In this search, the setting that changes is the biaxial strain in the (0001) plane, and the goal is a maximum zone-centre phonon frequency without LO shift of 548 cm⁻¹ for MoN (WC type), within 4 cm⁻¹. All runs use PBEsol in VASP 6.6.1. It helps to keep in mind that the calculations cover just -3, -1.5, 0, +1.5 and +3 %, and nothing beyond these settings.

The search opens at 0 %, with a result of 508 cm⁻¹.

That is too low, and a single run does not show which way to move, so a second run is made at +3 %. It gives 470 cm⁻¹.

A linear estimate from the last two runs puts the target near -3.2 %. The nearest setting we can use is -3 %, and it yields 550 cm⁻¹.

With this, the target of 548 cm⁻¹ is met within the tolerance, and no further runs are needed.